At which strain along [001] under uniaxial stress does the band gap of P3N5 (Imm2) reach 2.729 eV, within 0.009 eV? We answer this with optB88-vdW calculations in CP2K 2026.2. The settings available for the runs are -3.6, -2.4, -1.2 and 0 %, and no others.

The first run, at 0 %, gives 2.646 eV.
The value from the first run, made at the extreme setting, is too low. With only one direction left, we take −1.2 % next. The result is 2.704 eV.
We keep going in the same direction, to −2.4 %, since the last step did not go far enough. The result is 2.750 eV.
Neither −2.4 % nor −1.2 % gives a result within the tolerance, although the target of 2.729 eV lies between them and they are neighbours. The better of the two is −2.4 % with 2.750 eV. A straight line through both results crosses the target near −1.9 %.